To establish the pressure that gives ZnSe2C2 (Pc) a density of 5.66 g/cm³, within 0.03 g/cm³, a series of PET-MAD-S 1.6 calculations is run in UPET. Calculations are available only at 0, 2, 4, 6 and 8 GPa.

At 0 GPa, the starting point, the calculation gives 5.22 g/cm³. Pressure raises the density, as is known. As the value so far is too low, the search continues with 4 GPa, which produces 5.57 g/cm³. The result approached the target without reaching it, so the search continues in the same direction. At 6 GPa the value is 5.72 g/cm³. No available setting meets the target. The results for the adjacent settings 4 GPa and 6 GPa bracket 5.66 g/cm³, yet both fall outside the tolerance. The nearest result is that of 6 GPa, namely 5.72 g/cm³, and a straight line between the two results reaches the target at roughly 5.2 GPa.